A screen of crystals of space group P3_121 that contain oxygen by band gap

The goal was to find, among 9 crystals of space group P3_121 that contain oxygen, a crystal with a band gap of 4.6 eV, give or take 0.1 eV. Candidates were calculated one by one with PBE in GPAW. The structures used here had first been relaxed with PBEsol.

For each candidate, the mean atomic mass was known beforehand:

```json
[
  {"candidate": "InAsO4", "mean atomic mass (u)": 42.3},
  {"candidate": "AlPO4", "mean atomic mass (u)": 20.3},
  {"candidate": "GaAsO4", "mean atomic mass (u)": 34.8},
  {"candidate": "Li2SiPbO4", "mean atomic mass (u)": 39.1},
  {"candidate": "AlNO4", "mean atomic mass (u)": 17.5},
  {"candidate": "SnO2", "mean atomic mass (u)": 50.2},
  {"candidate": "GeO2", "mean atomic mass (u)": 34.9},
  {"candidate": "CO2", "mean atomic mass (u)": 14.7},
  {"candidate": "SiO2", "mean atomic mass (u)": 20.0}
]
```

Among crystals of space group P3_121 that contain oxygen, a higher mean atomic mass had mostly gone together with a smaller band gap in earlier results. The search made use of this. First came CO2, and its band gap turned out to be 6.3 eV. That was too high, so the next candidate had a higher mean atomic mass: GaAsO4, with 34.8 u. It gave 3.2 eV. A linear estimate from the last two results pointed to a mean atomic mass of roughly 25.7 u. The closest candidate left was AlPO4 (20.3 u), which gave 5.8 eV. Here the trail went cold. The wanted crystal, going by the results and the rule that had shaped the search, needed a mean atomic mass between 20.3 u and 34.8 u. Every candidate still waiting to be tried fell outside those bounds. Of all the crystals computed, AlPO4's value of 5.8 eV had been the closest.